We searched among 14 sheets that contain antimony for one with a minimum direct gap of 0.97 eV, within 0.02 eV, calculating the minimum direct gap with rVV10 in the unnamed plane-wave code for one candidate at a time.

The table below lists the mean nearest-neighbour distance of each candidate, as known from earlier calculations.

| candidate | form | mean nearest-neighbour distance (Å) |
|---|---|---|
| SnBiSbTe4 | parallel, Te over a deeper Te | 3.14 |
| SbS2 | 4 layers | 2.36 |
| Bi3SbTe5Se | single layer | 3.03 |
| Sb2Se3 | 2 layers | 2.70 |
| SnSb2Te4 | 2 layers | 3.11 |
| ScGe2SbS5 | single layer | 2.67 |
| SnBiSbSe4 | single layer | 2.94 |
| GeSnSb4Se8 | single layer | 2.86 |
| Bi4Sb2Te9 | single layer | 3.10 |
| Bi5SbTe9 | 2 layers | 3.13 |
| ScBiSb2Te6 | 2 layers | 3.00 |
| GeSb2Te3Se | single layer | 2.96 |
| Bi4Sb2Te8S | 2 layers | 3.08 |
| Ge2Sb4Te7Se | single layer | 2.99 |

Among sheets that contain antimony, earlier results indicate that a larger mean nearest-neighbour distance is mostly accompanied by a smaller minimum direct gap. This relation was used to select the next candidate.

The first candidate, SnSb2Te4, gives a minimum direct gap of 0.36 eV. As the value lies below the target, the search continued with ScGe2SbS5, which has a smaller mean nearest-neighbour distance of 2.67 Å and gives 0.96 eV. The crystal thus meets the target of 0.97 eV within the tolerance and is the one the search was aimed at.